This section seeks, among 13 films that contain arsenic, one whose ionisation energy is 5.665 eV within 0.050 eV. Each candidate is calculated in turn with HSE06@PBE in GPAW. Prior to the calculations reported here, each structure was relaxed with PBEsol.

For each candidate, the band gap is already known from earlier calculations and is given in the following table.

| candidate | crystal structure | film | band gap (eV) |
|---|---|---|---|
| Al3InAs4(010) | Cm | 4.1 Å | 2.45 |
| BaZnAsF(100) | P4/nmm | 4.2 Å | 1.75 |
| Al2InAsP2(100) | Imm2 | 8.0 Å | 2.03 |
| Ga3As2P(010) | Imm2 | 11.8 Å | 1.58 |
| Al6SbAs3P2(10-10) | P31m | 12.0 Å | 2.20 |
| Al5As2P3(100) | Imm2 | 3.9 Å | 2.86 |
| Ga3AsP2(100) | Cmc2_1 | 11.6 Å | 2.02 |
| Al2Ga2In2Sb3As3(100) | – | 8 Å, Sb at the surface | 0.93 |
| AlGa4As5(100) | Imm2 | 6.0 Å | 0.77 |
| Zn2AsI(11-20) | P3m1 | 8.3 Å | 2.42 |
| GaIn4AsP4(010) | Cm | 6.2 Å | 1.10 |
| Al2BAs3(11-20) | P3m1 | 3.8 Å | 2.26 |
| AlGa4As4P(010) | Cm | 4.0 Å | 2.38 |

For films that contain arsenic, earlier results indicate that a larger band gap usually comes with a higher ionisation energy. The search uses this as a guide. Starting with GaIn4AsP4(010), the calculation gives 5.568 eV. With the value too low, Ga3As2P(010) follows, having a larger band gap of 1.58 eV. It gives 5.367 eV. Contrary to expectation, the value for Ga3As2P(010) moves away from the target. Clearly band gap is not the only factor, and the search continues. To bring the value up, the next candidate is Al2InAsP2(100), whose band gap is larger at 2.03 eV. The result is 5.865 eV. A straight line through the last two results puts the target at a band gap of about 1.85 eV. Of the candidates left, BaZnAsF(100) comes nearest at 1.75 eV, and it gives 4.360 eV. Drawing a straight line through the last two results places the target near a band gap of 1.99 eV. The closest remaining candidate is Ga3AsP2(100), with 2.02 eV, which yields 5.663 eV. Here the tolerance is met, and this crystal is the one that was looked for.